We want the strain along [100] under uniaxial stress at which AlB5P6 (Cm) has a minimum direct gap of 1.59 eV, give or take 0.01 eV, and find it with r2SCAN in VASP. Before these calculations, all structures had been relaxed using PBE. The set of possible runs is fixed: -1.6, -0.8, 0, +0.8 and +1.6 %.

At 0 %, the first value obtained is 1.69 eV. This is above the target. With only one point, the direction is not yet clear, so we try +1.6 % next, which gives 1.76 eV.

A straight line through the last two runs reaches the target at about -2.29 %. The nearest available setting is -1.6 %, which gives 1.59 eV. This meets the target of 1.59 eV within the tolerance, so no further runs are needed.